Picking a candidate from crystals of space group Fm-3m that contain platinum by bulk modulus

We are looking among 9 crystals of space group Fm-3m that contain platinum for one with a bulk modulus of 232.85 GPa, give or take 2.00 GPa. Candidates are calculated one by one with PBEsol in the unnamed plane-wave code.

We already have the formation energy of every candidate from earlier calculations. The table sums it up.

```
candidate  formation energy (eV/atom)
AgPt7                          -0.004
Al7Pt                          -0.245
FeNi6Pt                        -0.059
Pt7Sn                          -0.192
Pt7Sb                          -0.105
CuPt7                          -0.073
InPt7                          -0.185
AuPt7                           0.030
LiPt7                          -0.250
```

Earlier work on crystals of space group Fm-3m that contain platinum gives a useful rule of thumb: higher formation energy, mostly higher bulk modulus. That is what steers the next pick. For the first candidate, Al7Pt, the bulk modulus is 112.66 GPa. Below target, so on to AuPt7, where the formation energy is higher (0.030 eV/atom). It gives 272.36 GPa. Linear estimate from the last two results: a formation energy of about -0.038 eV/atom. Among the candidates left, FeNi6Pt is closest (-0.059 eV/atom) and gives 232.21 GPa. So this is the one, and the search ends here.